Search among crystals of three elements for a target minimum direct gap

Which of 11 crystals of three elements has a minimum direct gap of 2.79 eV, within 0.10 eV? Candidates are calculated one by one, using GAM in VASP. For each candidate, the formation energy from previous calculations is tabulated below.

```json
[
  {"candidate": "AlIn4P5", "structure": "I-4m2", "formation energy (eV/atom)": -0.05},
  {"candidate": "SrB2C2", "structure": "I4/mcm", "formation energy (eV/atom)": -0.02},
  {"candidate": "CaHF", "structure": "P4/nmm", "formation energy (eV/atom)": -2.12},
  {"candidate": "SrHF", "structure": "P4/nmm", "formation energy (eV/atom)": -2.12},
  {"candidate": "Al5Sb3P2", "structure": "R3m", "formation energy (eV/atom)": 0.33},
  {"candidate": "SrCa2Te3", "structure": "P-3m1", "formation energy (eV/atom)": -1.28},
  {"candidate": "SrSnO3", "structure": "I4/mcm", "formation energy (eV/atom)": -1.98},
  {"candidate": "Al7Sb3As4", "structure": "R3m", "formation energy (eV/atom)": 0.29},
  {"candidate": "Mg6Se5S", "structure": "C2/m", "formation energy (eV/atom)": -0.73},
  {"candidate": "MgHF", "structure": "P4/nmm", "formation energy (eV/atom)": -1.54},
  {"candidate": "SrMg2O3", "structure": "Immm", "formation energy (eV/atom)": -2.23}
]
```

Past results for crystals of three elements suggest that a higher formation energy mostly means a smaller minimum direct gap, and this is used to guide the search.

SrCa2Te3 was calculated first and gives 2.60 eV.

This is below the target, so a crystal with a lower formation energy was chosen next: MgHF, whose formation energy is -1.54 eV/atom. It gives 1.64 eV.

MgHF went the wrong way, against the expected trend. Evidently the formation energy does not decide the matter alone. Next comes CaHF, chosen for its lower formation energy of -2.12 eV/atom because the last result was too low, and it yields 2.78 eV.

That identifies the crystal sought. The search is complete after three runs.